For Y2Hf2O7 (Fd-3m), the task is to find the pressure at which the band gap comes to 4.695 eV, give or take 0.010 eV. The runs were done with HSE06@PBE in GPAW 26.7.0. The crystal structures themselves had been relaxed beforehand with a different method, PBEsol. One thing to be aware of is that the setting cannot be varied freely. Runs are possible at 0, 4, 8 and 16 GPa and at no other values.

Starting at 0 GPa, the value is 4.934 eV. Starting at an extreme setting has a useful consequence here: the value was too high, so every remaining candidate lies on the same side. The next run used 4 GPa and returned 4.876 eV. A linear estimate from the last two runs suggests 16.5 GPa. I ran the nearest available setting, 16 GPa, and got 4.694 eV. That is close enough to 4.695 eV, so no further runs were needed.